## Finding the biaxial strain in the (0001) plane that gives K4HgCS (R3m) the wanted strain normal to the plane

For K4HgCS (R3m), the strain normal to the plane should come to -0.984 %, within 0.100 %, and the task is to find the biaxial strain in the (0001) plane that does this. Calculations are made with PBE in SIESTA. For reference, the settings that can be run are -2, -1, +1 and +2 %. Values in between cannot be computed directly.

I start at -1 %, which gives 0.524 %. So far the result is too high. It is known that a crystal that is stretched in a plane usually gets thinner across it. That points to +2 % as the next setting, and it gives -0.942 %. The result is within the tolerance, so no further runs are needed. The search took two runs in total.